Our goal was a transverse strain of 0.23 %, within 0.04 %, for K6ZnS4 (P6_3mc). The question was which strain along [11-20] under uniaxial stress gave this, and we found out by calculation with PBE in CP2K 2026.2. We could only run calculations at -1.5, -0.75, +0.75 and +1.5 %, so we limited the search to these settings.

Our first run was at +0.75 %. It gave -0.21 %. At this point the value was too low. We knew that a crystal that is stretched in one direction usually shrinks across it, so we chose -0.75 % as the next setting, on the side that this pointed to. It gave 0.22 %. This was within the tolerance, so the search stopped here.